Using PBE0@PBE in GPAW, the band gap is calculated for one candidate after another, in order to find which of 14 crystals of space group Fm-3m reaches 3.5 eV within 0.2 eV. The structures entering these calculations were taken from an earlier relaxation with r2SCAN.

Already known for all candidates is the mean atomic mass, listed in the table below.

```
candidate   mean atomic mass (u)
Rb2SnCl6                      56
Rb2PtI6                      125
ZrHfPb2O6                     78
Sr2ZnWO6                      52
Cs2AgSbCl6                    71
Ba2YTaO6                      64
K2TeBr6                       76
Cs2AgBiCl6                    80
Na3YCl6                       37
Tl2AgBiCl6                    94
K2SiF6                        24
KIn2MoF6                      48
Cs2LiLaBr6                    89
Rb2KInF6                      44
```

Among crystals of space group Fm-3m, the band gap has in earlier results mostly fallen as the mean atomic mass rises, and the search is guided accordingly.

The search begins with K2SiF6. Its band gap is calculated to be 10.7 eV. To lower the result, the search moves to a higher mean atomic mass: Tl2AgBiCl6, with 94 u, gives 3.5 eV. This crystal therefore satisfies the condition, and the search ends after two runs.